# Which pressure gives BaSi (Cmcm) the desired density

For BaSi (Cmcm), we search for the pressure that gives a density of 4.40 g/cm³ within 0.01 g/cm³. The runs use PBE in GPAW. Calculations are available only at 0, 0.5, 1 and 1.5 GPa.

Run one uses 1 GPa and gives 4.44 g/cm³.
The current result is too high. It is known that pressure raises the density. The search therefore moves to 0.5 GPa, which gives 4.38 g/cm³.
No setting meets the tolerance. The target of 4.40 g/cm³ lies between the results for 0.5 GPa and 1 GPa, two neighbouring settings. The closer one is 0.5 GPa, with 4.38 g/cm³. A straight line between the two results reaches the target near 0.67 GPa.